# Identifying, among crystals that contain arsenic, a crystal with the required shear modulus

There are 8 crystals that contain arsenic to choose from, and the aim is a shear modulus of 19 GPa, within 1 GPa. Each candidate's shear modulus is computed separately at the PET-OMAD-S level in UPET.

For each candidate the formation energy has been computed before, and the results are set out here.

| candidate | formation energy (eV/atom) |
|---|---|
| Al2GaIn2As5 (R3m) | -0.29 |
| Nb4As3P (Cm) | -0.83 |
| Ga3In2SbAs4 (R3m) | -0.21 |
| Al4AsP3 (I-42m) | -0.53 |
| Al3Ga5As5P3 (P3m1) | -0.38 |
| Al5As2P3 (R3m) | -0.51 |
| CdAs2 (I4_122) | -0.04 |
| Al4SbAs2P (Pmm2) | -0.37 |

The choice is guided by earlier results for crystals that contain arsenic, in which the shear modulus is mostly lower where the formation energy is higher.

We begin with Nb4As3P, which gives 80 GPa. As the result exceeds the target, the next candidate should have a higher formation energy. CdAs2, with -0.04 eV/atom, yields 19 GPa. The target of 19 GPa is reached by CdAs2, at 19 GPa, after two runs in all.